Using VASP 6.6.1 with r2SCAN, I determine which of 14 crystals that contain nitrogen has a minimum direct gap of 0.95 eV, to within 0.08 eV, by calculating one candidate after another. For every candidate I already have the mean atomic mass:

```
candidate	structure	mean atomic mass (u)
Zr2N2O	Cc	45.29
YAlGaN3	Imm2	37.94
Li4HN	I4_1/a	7.13
ScGa2N3	Immm	37.74
ScAlB2N4	P3m1	18.70
ScAl3B4N8	Pm	17.57
LuScC3N6	Cm	30.91
Ge5SnN8	R-3m	42.42
RbN3	R-3m	31.87
TaNbN2	Pc	75.47
HfPbN2	P4/nmm	103.43
TaAuN2	R-3m	101.48
YScGa2N4	R-3m	41.17
Y2ScGaN4	P4mm	43.56
```

Earlier results for crystals that contain nitrogen show that those with a higher mean atomic mass mostly have a smaller minimum direct gap. I use this to guide the choice of the next candidate.

1. I begin with TaAuN2 and obtain a minimum direct gap of 0.60 eV.
2. The last value is too low. I continue with TaNbN2, whose mean atomic mass of 75.47 u is lower, and get 0.92 eV.

This is the crystal sought. The search is complete.